# Search over biaxial strain in the (001) plane for a target density of SrNbCrPbO6 (F-43m)

This section finds the biaxial strain in the (001) plane giving SrNbCrPbO6 (F-43m) a density of 7.04 g/cm³, within 0.01 g/cm³, using PBE calculations in Quantum ESPRESSO 7.5. Runs exist for -2.25, -1.5, -0.75 and 0 % only. Other settings are not covered.

A first calculation at -1.5 % gives 7.18 g/cm³. 0 % is chosen next. The value so far is too high, and stretching a crystal usually lowers its density. The run with 0 % gives 7.04 g/cm³. This is within the tolerance, and the search ends.